# On the share of Zr replaced by Ta needed for a given lattice parameter a in Zr5Te4 (I4/m)

To find the share of Zr replaced by Ta that brings the lattice parameter a of Zr5Te4 (I4/m) to 10.666 Å within 0.004 Å, runs with PBEsol in the unnamed code are made at several settings. Runs could be performed at 0, 4, 6.67 and 10 % and at no other settings.

At 4 %, the first run yields 10.688 Å. The value exceeds the target, and with only one run the direction is unknown. A second run at 10 % gives 10.637 Å. The last two runs, joined by a straight line, point to about 6.6 %. The closest available setting, 6.67 %, gives 10.667 Å. Since this is within the tolerance of the target value, the search was complete after three runs.